# Which of the crystals with the cubic perovskite structure has the wanted shear modulus

Out of 8 crystals with the cubic perovskite structure, we want the one with a shear modulus of 86 GPa, within 3 GPa. Calculations use SevenNet-l3i5 in SevenNet and treat one candidate at a time. From earlier calculations we have the following values of formation energy for the candidates.

| candidate | formation energy (eV/atom) |
|---|---|
| ZrGeO3 | -1.926 |
| BaZrO3 | -3.232 |
| LaFeSe3 | -0.872 |
| NbPbO3 | -1.921 |
| KPbBr3 | -1.293 |
| SrZrO3 | -3.190 |
| BaPbO3 | -1.682 |
| KHgCl3 | -1.136 |

For crystals with the cubic perovskite structure, earlier results suggest a simple rule: a higher formation energy usually means a lower shear modulus. We let this rule steer the search. The first candidate is NbPbO3, and its shear modulus comes out as 62 GPa. The result is below target, so SrZrO3, with a lower formation energy of -3.190 eV/atom, is next. It gives 86 GPa. We have found the crystal we were looking for, after two runs.